Which of 15 crystals that contain tantalum has a density of states near the Fermi level of 0.275 states/eV per atom, within 0.030 states/eV per atom? We calculate the density of states near the Fermi level one candidate at a time with HSE06 in the unnamed code. All crystal structures used here come from an earlier relaxation with r2SCAN. Each candidate's mean atomic mass is known beforehand and given below.

| candidate | structure | mean atomic mass (u) |
|---|---|---|
| HfTaNbRu3 | P4mm | 126 |
| Ta3Nb2 | I4/mmm | 146 |
| TaRu3 | Cu3Au type | 121 |
| Ta2NbWSi4 | Pmm2 | 94 |
| ZrTaVSi6 | P2 | 55 |
| TaAlMoC | P-6m2 | 79 |
| TaNbCN | Pmm2 | 75 |
| Mg2TaPt3 | P4/mmm | 136 |
| Ta2Nb2CN3 | P3m1 | 75 |
| Ta8Au | I4/mmm | 183 |
| TiTaAl6 | P4/mmm | 49 |
| TaAl3Ni2 | P4/mmm | 63 |
| Ta5W4Mo | P4/mmm | 174 |
| TaGe | Cmcm | 127 |
| TaV2Ge6 | C222 | 80 |

For crystals that contain tantalum, earlier results mostly pair a higher mean atomic mass with a higher density of states near the Fermi level. Candidates are picked with this in mind.

We start with Ta2NbWSi4, which gives 0.341 states/eV per atom. The value lies above the target. Next is TaV2Ge6, whose mean atomic mass of 80 u is lower, and it gives 0.360 states/eV per atom. Against expectation, TaV2Ge6 took the value away from the target. Clearly more than mean atomic mass matters here, and the search goes on. With the result too high, we turn to TaAl3Ni2, which has a lower mean atomic mass (63 u). Result: 0.273 states/eV per atom. The search is therefore over: this crystal meets 0.275 states/eV per atom.